Find the biaxial strain in the (010) plane that brings the volume per atom of TaNbO4 (P2_1/c) to 12.14 Å³ within 0.01 Å³. Calculations use MACE-MPA-0 in MACE 0.3.16. Calculations can only be run at the following settings: -1.5, -1, -0.5 and 0 %.

We start at -1 % and obtain 12.05 Å³. The value so far is too low. Since stretching a crystal usually gives it more volume, the next setting to try is -0.5 %, which gives 12.09 Å³.

Linearly, the target would lie at about +0.13 %. The closest setting available is 0 %. It gives 12.14 Å³. This is within the tolerance of the target, so the search ends here.

For reference, all of the runs are set out below in the order in which they were made.

```json
[
  {"strain (%)": -1, "volume per atom (Å³)": 12.05},
  {"strain (%)": -0.5, "volume per atom (Å³)": 12.09},
  {"strain (%)": 0, "volume per atom (Å³)": 12.14}
]
```